For BaCaMg4As4 (P2/m), the aim was to find the biaxial strain in the (001) plane at which the mean nearest-neighbour distance came to 2.7420 Å, to within 0.0010 Å. This was done by calculations with PBEsol, using SIESTA. Only the settings -2.4, -1.6, -0.8 and 0 % were open to calculation.

The value obtained in the first run, at 0 %, was 2.7688 Å. The current result was too high. As stretching a crystal usually moves its atoms apart, the setting was moved to -1.6 %, where the value came out at 2.7530 Å. A linear estimate from the last two runs placed the target near -2.71 %. The run was made at the nearest available setting, -2.4 %, and gave 2.7426 Å. This lay within the tolerance of the target, and the search ended there after three runs.